### Finding the share of Si replaced by Sb at which LaTi3Si4 (Pm) reaches a target distance to the site's neighbours

Our aim is to find the share of Si replaced by Sb at which LaTi3Si4 (Pm) has a distance to the site's neighbours of 2.861 Å, within 0.006 Å. To this end we carry out a series of r2SCAN calculations in VASP. The only settings at which we can run the calculation are 0, 6.25, 12.5 and 25 %.

The search opens with a run at 25 %, which gives 2.910 Å. A value that is too high at an end of the range tells us which way to go, since settings exist on one side only. The next step is 6.25 %, and this run gives 2.843 Å. A straight line through the last two runs reaches the target at about 11.3 %. The nearest available setting is 12.5 %, which gives 2.859 Å. This meets the target of 2.861 Å within the tolerance, which brings the search to an end.